Sifting through films that contain magnesium for a given surface energy

Which of 14 films that contain magnesium has a surface energy of 0.680 J/m², within 0.060 J/m²? Calculations with MACE-MPA-0+D3(BJ) in MACE, one candidate at a time, can find out. As a starting point, here is the mean nearest-neighbour distance of each candidate from earlier calculations.

| candidate | crystal structure | film | mean nearest-neighbour distance (Å) |
|---|---|---|---|
| Mg4SiGe(101) | P4/mmm | 14.5 Å | 2.689 |
| MgZnSe2(11-20) | P3m1 | 4.1 Å | 2.422 |
| SrMg2CO(11-20) | P3m1 | 3.7 Å | 2.130 |
| ScAlMgO4(11-20) | R3m | 6.5 Å | 1.898 |
| CaMgO2(10-10) | R-3m | 4.6 Å | 2.063 |
| MgCdSe2(11-20) | R3m | 6.4 Å | 2.552 |
| MgTe(11-20) | wurtzite | 11.4 Å | 2.748 |
| Mg3Bi2(11-20) | P-3m1 | 7.0 Å | 2.926 |
| MgSiO3(001) | C2/c | 9.8 Å | 1.690 |
| MgAlInO4(11-20) | R3m | 6.6 Å | 1.918 |
| MgZnO2(010) | Pmc2_1 | 5.6 Å | 1.914 |
| MgCd4Te2Se3(11-20) | R3m | 4.4 Å | 2.620 |
| MgZnSeS(11-20) | P3m1 | 10.1 Å | 2.380 |
| LiMgN(001) | Pnma | 7.5 Å | 2.007 |

For films that contain magnesium, earlier calculations suggest that the surface energy is mostly lower when the mean nearest-neighbour distance is larger. The choice of candidates follows that trend. The search starts with MgSiO3(001), which gives 1.327 J/m². Above the target, then. Next in line is CaMgO2(10-10), chosen for its larger mean nearest-neighbour distance of 2.063 Å, and it gives 2.013 J/m². That result for CaMgO2(10-10) does not fit the rule of thumb, showing that more than mean nearest-neighbour distance is at play. More candidates remain to be tried. Since the value is above the target, Mg3Bi2(11-20) follows, its mean nearest-neighbour distance of 2.926 Å being larger. It returns 0.648 J/m². This is the crystal the search was looking for, found after three runs.